The aim was to find the biaxial strain in the (110) plane at which the mean nearest-neighbour distance of SiC (zinc blende) reached 1.8548 Å, within 0.0020 Å. Calculations with PET-OMAD-S in UPET 0.3.1 were used. Runs were possible only at -2.25, -1.5, -0.75 and 0 %.

At -0.75 %, the first run gave 1.8758 Å. The value so far was too high. Since stretching a crystal usually moves its atoms apart, the next run used -1.5 %, which gave 1.8650 Å.

A linear estimate from the last two runs put the target near -2.21 %. The run at -2.25 %, the closest setting available, gave 1.8545 Å. This was within the tolerance, and the search for 1.8548 Å ended after three runs.